Which of 11 bismuth-doped crystals has a maximum gap near the Fermi level of 0.649 eV, within 0.100 eV? The maximum gap near the Fermi level is calculated for one candidate at a time with PBEsol in VASP. Previously calculated distance to the site's neighbours for each candidate:

| candidate | crystal structure | defect | mean distance to neighbours (Å) |
|---|---|---|---|
| ZrSiO4 | I4_1/amd | Bi-doped, cell of 48 atoms | 2.04 |
| Cd5TeSe4 | Imm2 | Bi-doped, cell of 30 atoms | 2.89 |
| Ge3Sn3N8 | P-6 | Bi-doped, cell of 28 atoms | 2.18 |
| InGaZnO4 | R3m | Bi-doped, cell of 28 atoms | 2.24 |
| CaCl2 | Pnnm | Bi-doped, cell of 24 atoms | 2.91 |
| Pb6Te5Se | P-3m1 | Bi-doped, cell of 36 atoms | 3.07 |
| ZrTiPb2O6 | P4mm | Bi-doped, cell of 40 atoms | 2.14 |
| Mg2HgTe2Se | I-4m2 | Bi-doped, cell of 30 atoms | 3.02 |
| Si3N4 | P6_3/m | Bi-doped, cell of 28 atoms | 2.12 |
| CdPb3Se4 | R-3m | Bi-doped, cell of 32 atoms | 2.97 |
| K2BaMgP2O8 | P-3m1 | Bi-doped, cell of 42 atoms | 1.98 |

Trend from earlier results, limited to bismuth-doped crystals: larger distance to the site's neighbours, mostly smaller maximum gap near the Fermi level. Candidates are picked accordingly.

1. Run 1 is Bi-doped CdPb3Se4. Its maximum gap near the Fermi level is 0.210 eV.
2. The result falls short of the target. Next is a crystal with a smaller distance to the site's neighbours, Bi-doped Cd5TeSe4 (2.89 Å), which gives 0.660 eV.

This is the crystal that was looked for, after two runs.